**The minimum direct gap of Cu2ZnSnS4 (I-4) as a function of biaxial strain in the (001) plane**

For Cu2ZnSnS4 (I-4), which biaxial strain in the (001) plane brings the minimum direct gap to 0.248 eV, give or take 0.002 eV? We find out by running PBE in VASP. Before these calculations, the crystal structures were relaxed with a different method, PBEsol. In this set of calculations, runs are possible at -1.6, -0.8, 0 and +0.8 % and nowhere in between.

At -1.6 %, the first result is 0.253 eV. We started at the edge of the range and landed too high. From here the search can only go one way, so we try 0 %. This gives 0.207 eV.

With the target enclosed by -1.6 % and 0 %, we pick -0.8 % from between them and get 0.248 eV. That meets the target, so we stop after three runs.